**Finding the pressure at which B (R-3m) reaches a target volume per atom**

In this protocol the pressure is varied until the volume per atom of B (R-3m), calculated with PET-MAD-S 1.6 in UPET 0.3.1, matches 7.05 Å³ within 0.02 Å³. Runs are available at 0, 2.5, 5, 7.5 and 10 GPa and at no other setting.

At 0 GPa, the starting point of the search, the result is 7.13 Å³. As the current result is too high and pressure lowers the volume per atom, the search continues on the side this indicates, with 5 GPa. That run gives 6.95 Å³.

From a straight line through the last two points, the target should lie at about 2.2 GPa. The closest setting that can be used is 2.5 GPa, which yields 7.04 Å³. That is close enough to the target, so the search stops at this point, having taken three runs.